### Which pressure gives Sr2ZrRuO6 (I4/m) the volume per atom we want?

For Sr2ZrRuO6 (I4/m), which pressure gives a volume per atom of 12.74 Å³, within 0.02 Å³? I find out by running r2SCAN calculations in VASP. For this exercise, runs are possible at 0, 1.5, 3 and 4.5 GPa only.

I begin with 0 GPa, which yields 13.05 Å³. The value so far is too high. Since pressure lowers the volume per atom, I know which side to search on, and I try 3 GPa next. It gives 12.83 Å³.

I fit a straight line to the last two runs and read off about 4.2 GPa. The run at 4.5 GPa, the nearest available setting, gives 12.73 Å³. That is close enough to 12.74 Å³, and the search ends.